**Tuning the density of YScAl4N6 (Pm) by adjusting the strain along [001] under uniaxial stress**

The aim here is to find the strain along [001] under uniaxial stress at which YScAl4N6 (Pm) has a density of 4.571 g/cm³, give or take 0.006 g/cm³, using calculations with PBEsol in VASP. Any answer has to come from a short list, since runs are available at -1.2, 0, +1.2 and +2.4 % and nowhere in between.

At 0 %, the starting point, the result is 4.535 g/cm³.

Because stretching a crystal usually lowers its density, a value that is too low points towards -1.2 %. Running that setting yields 4.572 g/cm³.

That is within the tolerance, so the search stops here.

Between the runs, an interpolation puts exactly 4.571 g/cm³ at about -1.17 %.